Candidates for a target elastic constant C33 among crystals of space group P4/mmm

Sought: a crystal, out of 13 crystals of space group P4/mmm, whose elastic constant C33 is within 20.00 GPa of 588.88 GPa. Method: r2SCAN. Program: VASP. One candidate per run. The mean nearest-neighbour distance of each candidate, known from earlier calculations, is listed below.

```
candidate  mean nearest-neighbour distance (Å)
NiPd                                      2.61
ZrCrN2                                    2.21
TiNbN2                                    2.16
Ti3Pd5                                    2.66
TiNbSi2                                   2.56
HfCrN2                                    2.19
Ba6SiGeO2                                 2.90
NiPt                                      2.58
LaPd2Sn                                   3.04
TaPt                                      2.81
TaRh                                      2.79
HfTiN2                                    2.20
ZrTaCN                                    2.25
```

For crystals of space group P4/mmm, earlier results indicate that the elastic constant C33 is mostly lower when the mean nearest-neighbour distance is larger. This is used to select candidates.

1. Starting with TiNbN2 gives 656.90 GPa.
2. Too high. Moving to a larger mean nearest-neighbour distance, ZrTaCN (2.25 Å) is calculated next and gives 575.05 GPa.

The target of 588.88 GPa is met by ZrTaCN, at 575.05 GPa. Total: two runs.